**Biaxial strain in the (100) plane as a control on the in-plane stress of ZrHf3O8 (P-4m2)**

This search looks for the biaxial strain in the (100) plane that brings the in-plane stress of ZrHf3O8 (P-4m2) to 5.178 GPa within 0.600 GPa. All runs use r2SCAN in VASP. The available settings were limited to -2, -1, +1 and +2 %.

A first run is made at −2 % and gives −6.884 GPa.

The value so far is too low. Since more stretching needs more tensile stress, the next setting is −1 %, which gives −3.261 GPa.

From a linear estimate through the last two runs, the target lies near +1.3 %, so the next run is at +1 %, the closest setting available. It gives 2.858 GPa.

Linear estimation from the last two runs gives about +1.8 %. At +2 %, the closest setting available, the result is 5.219 GPa.

That result lies close enough to 5.178 GPa, so no further run is needed.